Calculations with PBEsol in VASP are used to find the biaxial strain in the (10-10) plane at which the density of Rh3Si2 (P-3m1) comes to 8.562 g/cm³, within 0.030 g/cm³. The runs are limited to -3, -1.5, 0, +1.5 and +3 %, and no other settings can be calculated.

A first run was made at 0 %, giving 8.865 g/cm³. It is known that stretching a crystal usually lowers its density. As the current value is too high, +1.5 % is chosen for the next run, and a value of 8.722 g/cm³ is obtained. Drawing a straight line through the last two results gives about +3.2 % for the target. At +3 %, the nearest setting available, 8.578 g/cm³ was found. This agrees with the target of 8.562 g/cm³ within the tolerance. The search is therefore completed, after three runs.